I sought the biaxial strain in the (100) plane at which the volume per atom of TaVO5 (P2_1/m) comes to 12.67 Å³ with a tolerance of 0.03 Å³, running PET-OMAD-S calculations in UPET 0.3.1 at several settings. Calculations are available only at the following settings: -2, -1, 0, +1 and +2 %.

A first calculation at 0 % yields 12.82 Å³. It is known that stretching a crystal usually gives it more volume. With the current value too high, this points me towards −2 %, where the result is 12.53 Å³. Drawing a straight line through the two most recent points, I expect the target at about −1.0 %. The nearest setting I can use is −1 %, giving 12.66 Å³. This meets the target of 12.67 Å³ within the tolerance, which concludes the search.